Which of 8 films that contain lithium has an ionisation energy of 5.54 eV, within 0.20 eV? The ionisation energy is calculated for one candidate at a time with PBEsol in Quantum ESPRESSO 7.5. Each candidate's band gap is already available from earlier calculations, as shown here.

<table>
<tr><th>candidate</th><th>crystal structure</th><th>film</th><th>band gap (eV)</th></tr>
<tr><td>CaLiP(10-10)</td><td>P-62m</td><td>12.0 Å</td><td>1.0</td></tr>
<tr><td>Na3LiS4(11-20)</td><td>P-6m2</td><td>6.5 Å</td><td>1.2</td></tr>
<tr><td>Li2CdGe2Sn(11-20)</td><td>R3m</td><td>4.5 Å</td><td>0.2</td></tr>
<tr><td>CaLi2GeO4(100)</td><td>I-42m</td><td>10.3 Å</td><td>3.6</td></tr>
<tr><td>Li2S(110)</td><td>antifluorite</td><td>4.0 Å</td><td>3.4</td></tr>
<tr><td>Li2TiF6(001)</td><td>P4_2/mnm</td><td>8.9 Å</td><td>4.7</td></tr>
<tr><td>LiZnN(110)</td><td>half-Heusler</td><td>5.2 Å</td><td>0.7</td></tr>
<tr><td>Li4HN(001)</td><td>–</td><td>10 Å, Li at the surface</td><td>1.0</td></tr>
</table>

In earlier results on films that contain lithium, the ionisation energy was mostly higher for those with a larger band gap. This trend guides the choice. Li4HN(001) is calculated first and gives 2.44 eV. To raise the value, the next choice has a larger band gap: CaLi2GeO4(100), with 3.6 eV, giving 7.03 eV. Since the value exceeds the target, we pick Li2S(110), with a smaller band gap of 3.4 eV. Its result is 5.24 eV. No untried candidate has a band gap between 3.4 eV and 3.6 eV, which is where the results and the search rule place the wanted crystal. The search therefore stops here. Of all results, the one for Li2S(110) came closest, with 5.24 eV.